Target: a lattice parameter c of 5.134 Å ± 0.003 Å for CaHfAl2O6 (Imm2). The setting varied is pressure, and each run is a PET-OMat-S calculation in UPET. The available settings are limited to 0, 3, 6, 9 and 12 GPa.

At 0 GPa, the starting point, the result is 5.165 Å.

It is known that pressure usually shortens the lattice parameters. As the value at this point was too high, 6 GPa was chosen next and returned 5.133 Å.

This is within the tolerance of the target, so the search ends here.